At which biaxial strain in the (001) plane does the in-plane stress of Cd4Te2SeS (Pm) come to 1.38 GPa, within 0.10 GPa? This is determined from PET-OMat-S calculations carried out in UPET. Runs can be performed at -2.4, -1.2, +1.2 and +2.4 % and at no other settings.

The first run, at +1.2 %, gives 0.74 GPa. The current value is too low. It is known that more stretching needs more tensile stress. The search therefore moves to +2.4 %, which yields 1.45 GPa. This value meets the target of 1.38 GPa within the tolerance, and no further run is needed. Interpolation between the runs places the setting for exactly 1.38 GPa at about +2.28 %.